**Screening crystals of space group C2 that contain germanium for a chosen mean nearest-neighbour distance**

Task: find which of 14 crystals of space group C2 that contain germanium had a mean nearest-neighbour distance of 2.544 Å, within 0.040 Å. The mean nearest-neighbour distance was calculated with LDA in VASP 6.6.1, one candidate at a time. Candidates, with their mean atomic mass already known:

| candidate | mean atomic mass (u) |
|---|---|
| SiGeSe2S2 | 54 |
| CdGe2SnO7 | 44 |
| SiGeO4 | 27 |
| ZnBeGe2As2P2 | 54 |
| MgGe2SnO7 | 36 |
| Ti2Si3Ge | 42 |
| SiGe3O8 | 31 |
| GeO2 | 35 |
| Si3Ge3N8 | 30 |
| Si11Ge | 32 |
| W2MoSi5Ge | 75 |
| W2MoSiGe5 | 95 |
| Si2GeO6 | 25 |
| Si3GeO8 | 24 |

Guide for the choice: in earlier results for crystals of space group C2 that contain germanium, those with a higher mean atomic mass mostly also had a larger mean nearest-neighbour distance.

1. A first calculation on SiGe3O8 gave a mean nearest-neighbour distance of 1.707 Å.
2. Too low, so a crystal with a higher mean atomic mass was taken next: W2MoSi5Ge (mean atomic mass 75 u). It gave 2.552 Å.

Its result lay within the tolerance, so this was the crystal looked for. The search ended after two runs.